This page records a search among 13 crystals with the zinc-blende structure for a cohesive energy of 3.573 eV/atom, within 0.080 eV/atom. Each candidate is calculated in turn with r2SCAN in VASP 6.6.1. The calculations were done on structures that had previously been relaxed with AFQMC. Known values of mean atomic mass for all candidates are given in the following table.

```
candidate	mean atomic mass (u)
GeC	42.32
InP	72.90
BeS	20.54
BeTe	68.31
SnC	65.36
BP	20.89
AlN	20.49
GaP	50.35
PbTe	167.40
MgO	20.15
MgS	28.18
BeSe	43.99
GaAs	72.32
```

For crystals with the zinc-blende structure, earlier results indicate that the cohesive energy is mostly lower when the mean atomic mass is higher. This trend was applied when selecting candidates.

The search is started with InP. Its cohesive energy is found to be 3.275 eV/atom. Too low a value is found, so the search moves to a lower mean atomic mass. For BeTe, with 68.31 u, 3.523 eV/atom is obtained. This crystal is therefore the one that was sought, and the search ends after two runs.